At which biaxial strain in the (001) plane does the volume per atom of GeSn5 (F222) reach 24.94 Å³, within 0.06 Å³? Calculations with PBEsol in VASP answer this. The available settings are limited to -3, -2, -1 and 0 %.

A first calculation at 0 % yields 25.43 Å³.

It is known that stretching a crystal usually gives it more volume. The value so far being too high, -1 % was chosen next and gave 25.12 Å³.

A straight line through the last two runs reaches the target at about -1.6 %. The nearest available setting, -2 %, gives 24.84 Å³.

The target of 24.94 Å³ falls between the results of the neighbouring settings -2 % and -1 %. No setting lies between them, and neither result is within the tolerance. -2 % gives the closest value, 24.84 Å³. Linear interpolation estimates the crossing at about -1.6 %.